PET-MAD-S 1.6 calculations in UPET 0.3.1 are used to find the pressure at which Al5NiCuPt2 (P3m1) has a volume per atom of 16.16 Å³, to within 0.03 Å³. Only the settings 0, 1.5, 3 and 4.5 GPa are open for runs.

The first run, at 0 GPa, gives 16.38 Å³. The last result is too high, and pressure lowers the volume per atom. The next run therefore uses 3 GPa and gives 16.00 Å³.

Drawing a straight line through the last two results gives about 1.7 GPa. 1.5 GPa is the nearest setting and yields 16.18 Å³. This meets the target within the tolerance, and no further runs are needed.

All runs described above are listed below in the order in which they were made.

| pressure (GPa) | volume per atom (Å³) |
|---|---|
| 0 | 16.38 |
| 3 | 16.00 |
| 1.5 | 16.18 |